For WMoTe4 (P-6m2), the lattice parameter c should reach 14.280 Å, within 0.090 Å. The task is to find the share of Te replaced by S at which this happens. Each run is an rVV10 calculation in VASP. The set of possible settings is 0, 25, 50, 75 and 100 %, and no others can be run.

The search begins at 75 %. Here the result is 12.911 Å.

This is too low. One result is not enough to tell which way to change the setting. I therefore tried 100 %, which gives 12.430 Å.

I drew a straight line through the last two results. It meets the target at about 4 %. The nearest setting is 0 %, which gives 14.270 Å.

This value is close enough to 14.280 Å. No further runs are needed.